Among 9 crystals that contain manganese, we look for a density of 5.11 g/cm³ with a tolerance of 0.30 g/cm³. The density of each candidate is calculated with MACE-MPA-0 in MACE 0.3.16, one at a time.

For every candidate, the mean atomic mass is already known. It is listed in the table below.

| candidate | structure | mean atomic mass (u) |
|---|---|---|
| Mn6CoMo | P-6m2 | 60.56 |
| Mn3Co3AsP2 | P-62m | 53.16 |
| MnCo5Ni2 | I4/mmm | 58.37 |
| MnInNi2 | Heusler | 71.79 |
| MnZnSe2 | P3m1 | 69.56 |
| Sr2Mn2O5 | Pbam | 40.57 |
| MnW3 | Pm-3n | 151.61 |
| MnFe2Ni | P3m1 | 56.33 |
| MnFeNi3Pt3 | P-4m2 | 109.01 |

Among crystals that contain manganese, a higher mean atomic mass mostly goes with a higher density, as earlier results show. We use this to choose among the candidates.

1. We start with MnCo5Ni2, which gives 8.70 g/cm³.
2. This is too high, so the next candidate should have a lower mean atomic mass. We take Mn3Co3AsP2, whose mean atomic mass is 53.16 u. It gives 7.39 g/cm³.
3. The value exceeds the target, so a crystal with a lower mean atomic mass comes next. For Sr2Mn2O5, with 40.57 u, the result is 5.06 g/cm³.

No further crystals need to be checked, because this result is within the tolerance. This crystal is the one that was looked for.